Among 15 crystals of three elements, we search for one with a transverse speed of sound of 2.011 km/s within 0.100 km/s, calculating each candidate separately with rev-vdW-DF2 in CP2K 2026.2.

From earlier calculations we already have the volume per atom for every candidate:

| candidate | volume per atom (Å³) |
|---|---|
| Ge2SeS (Pm) | 22.70 |
| CdPbS2 (C2/m) | 24.06 |
| RuSbAs (Pmn2_1) | 19.81 |
| BaAl2Te4 (I422) | 35.69 |
| Sn2TeSe (P4/mmm) | 31.12 |
| RuAsP (Pmn2_1) | 16.03 |
| LaSnPb2 (P4/mmm) | 30.60 |
| GeSnS2 (R3m) | 23.17 |
| Na4HF3 (Pm-3m) | 12.65 |
| HfTaC2 (P4/mmm) | 11.57 |
| RbCdBr3 (cubic perovskite) | 33.68 |
| Sc3GaC (Pm-3m) | 17.69 |
| Sc3InC (Pm-3m) | 18.57 |
| TaW2Mo (F-43m) | 16.22 |
| Hg5Te4Se (I4/mmm) | 28.28 |

Since earlier results for crystals of three elements show that a larger volume per atom mostly comes with a lower transverse speed of sound, the volume per atom serves as a guide. We begin with Ge2SeS and obtain 2.339 km/s. To bring the value down, CdPbS2 is calculated (volume per atom 24.06 Å³, larger): 2.032 km/s. Since this crystal meets the target, the search is complete after two runs.